Workflow record: effective hole mass of BaCaTi2O6 (Pm) controlled by pressure

The aim was to find the pressure at which the effective hole mass of BaCaTi2O6 (Pm) reached 1.105 mₑ, within 0.004 mₑ. Calculations with PBEsol in GPAW 26.7.0 were used to answer this. The workflow allowed runs at 0, 4, 8 and 12 GPa and at no other settings.

A first calculation was made at 0 GPa. The result was 1.198 mₑ. A value that was too high came from the first run, which had used the setting at the end of the range. The search therefore continued with 4 GPa on the only side left, and this run gave 1.162 mₑ. A straight line through the last two runs reached the target at about 10.3 GPa. The nearest setting available was 12 GPa, which gave 1.108 mₑ. This was within the tolerance of the target, and the search ended after three runs.